Here is the question. Which of these 9 crystals that contain silicon has an extinction coefficient at 193 nm of 1.47, within 0.09? We calculate the extinction coefficient at 193 nm one candidate at a time, with r2SCAN in VASP. Earlier calculations already give the minimum direct gap for each candidate. The table shows them.

| candidate | minimum direct gap (eV) |
|---|---|
| ZnCuAgSiSe4 (I-4) | 0.715 |
| CuSiBiS (R3m) | 0.723 |
| MgSiO3 (R-3) | 7.219 |
| SiGe6O8 (F-43m) | 2.947 |
| SiN2 (Pa-3) | 6.353 |
| CuSiPS (R3m) | 1.201 |
| MgCuAgSiSe4 (I-4) | 1.141 |
| SiPb6O8 (F-43m) | 2.791 |
| Mg2SiSnAs4 (I-4) | 1.552 |

Earlier results for crystals that contain silicon show a trend. Those with a larger minimum direct gap mostly have a lower extinction coefficient at 193 nm. We use this to guide the choice.

1. The search begins with CuSiBiS. Its extinction coefficient at 193 nm is 2.06.
2. Above target. We go to SiPb6O8, with its larger minimum direct gap of 2.791 eV, and get 1.49.

That is close enough to the target. This crystal is the one, and it took two runs to find.